Which of 9 crystals of space group P4/nbm has a band gap of 3.05 eV, within 0.10 eV? To answer this, PBE calculations are run in Quantum ESPRESSO on one candidate after another. Earlier calculations give the mean nearest-neighbour distance for each candidate, as shown in the following table.

```
candidate  mean nearest-neighbour distance (Å)
LaAl2BiO6                                 2.04
AuBi4                                     3.05
ZrGeO4                                    1.88
PtSi4                                     2.51
PtBi4                                     2.95
HfTiO4                                    1.93
BaSrHf2O6                                 2.22
ZrTiS4                                    2.40
NiBi4                                     2.87
```

The choice was guided by a trend seen in earlier results for crystals of space group P4/nbm, namely that a larger mean nearest-neighbour distance mostly comes with a smaller band gap. For PtBi4, the first candidate, the band gap is 0.00 eV. With the result too low, LaAl2BiO6 is chosen next for its smaller mean nearest-neighbour distance of 2.04 Å. It gives 2.88 eV. By a linear estimate from the last two runs, the target lies at a mean nearest-neighbour distance of about 1.99 Å. The calculation for the nearest remaining candidate, HfTiO4 with 1.93 Å, gives 2.99 eV. The result agrees with the target of 3.05 eV within the tolerance, and the search among the crystals ends here.